## Using the pressure to reach a target lattice parameter a for GeSn (zinc blende)

Suppose we need the lattice parameter a of GeSn (zinc blende) to be 5.89 Å, to within 0.01 Å. At which pressure does that happen? Calculations with LDA in CP2K can tell us. You cannot pick any value you like here. Runs are possible at 0, 1, 2 and 4 GPa, and at no other settings.

As a first run, we take 0 GPa. This gives 6.02 Å. So far the value is too high. Since pressure usually shortens the lattice parameters, the next setting should lie on the side this points to, so we try 2 GPa. It gives 5.95 Å. From the last two runs, a linear estimate puts the target at roughly 3.7 GPa. We take 4 GPa, the nearest available setting, and obtain 5.89 Å. Here the result matches the target of 5.89 Å within the tolerance, and the search ends.